At which shear strain between [110] and [001] does the mean nearest-neighbour distance of FeNiPt2 (P4/mmm) come to 2.620 Å, within 0.004 Å? I settle this with r2SCAN calculations in VASP 6.6.1. I can run the calculations only at the following settings: 0, +2.25, +4.5 and +6.75 %.

My first calculation is at 0 %, with a result of 2.651 Å.

+4.5 % is my second choice: the first run sat at one end of the available settings and returned a value that was too high, so the remaining options all lie on one side. The run with +4.5 % gives 2.609 Å.

Between 0 % and +4.5 % the target is crossed, so I choose +2.25 % next. The result is 2.630 Å.

Between +2.25 % and +4.5 % there is no further setting to try, and the target of 2.620 Å falls between their results. Neither is within the tolerance. Closest: +2.25 %, giving 2.630 Å. Linear estimate for the target: about +3.3 %.